**Setting the Fermi velocity of TaSe2 (R-3m) by varying the biaxial strain in the (0001) plane**

At which biaxial strain in the (0001) plane does the Fermi velocity of TaSe2 (R-3m) reach 5.41 ×10⁵ m/s, within 0.04 ×10⁵ m/s? Calculations with r2SCAN+D3(BJ) in VASP answer this. Runs can only be done at -1.6, -0.8, 0, +0.8 and +1.6 %. Nothing in between is available.

At 0 %, the first calculation yields 5.04 ×10⁵ m/s.

Too low so far, and one run alone gives no direction. At -0.8 %, the second run yields 5.24 ×10⁵ m/s.

A straight line through the last two runs reaches the target at about -1.48 %. The nearest available setting is -1.6 %, which gives 5.41 ×10⁵ m/s.

This lies within the tolerance, and the search ends.